Which of 9 crystals of space group I-42d has a minimum optical phonon frequency of 57 cm⁻¹, to within 3 cm⁻¹? Each candidate is calculated in turn with LDA in CP2K. Each candidate's mean nearest-neighbour distance is already known from earlier work and is given in the table below.

| candidate | mean nearest-neighbour distance (Å) |
|---|---|
| GaCuSe2 | 2.3806 |
| Si2GeC | 2.0268 |
| Zn2TeSe | 2.4756 |
| CdGeAs2 | 2.4691 |
| Al2AsP | 2.3761 |
| InAgSe2 | 2.5849 |
| ZnSnP2 | 2.3795 |
| TlCuTe2 | 2.6242 |
| AlCuSe2 | 2.3809 |

Candidates are picked using a trend seen in earlier results for crystals of space group I-42d, where a larger mean nearest-neighbour distance mostly goes with a lower minimum optical phonon frequency.

1. First, ZnSnP2 is calculated: 83 cm⁻¹.
2. The result exceeds the target, so a crystal with a larger mean nearest-neighbour distance is needed. Zn2TeSe, with 2.4756 Å, gives 63 cm⁻¹.
3. The value is above the target. The next candidate has a larger mean nearest-neighbour distance: InAgSe2, at 2.5849 Å, which gives 28 cm⁻¹.

Search closed after three runs. On the evidence gathered, the wanted mean nearest-neighbour distance should lie between 2.4756 Å and 2.5849 Å. None of the candidates not yet calculated falls in that window. Of those calculated, Zn2TeSe came nearest, at 63 cm⁻¹.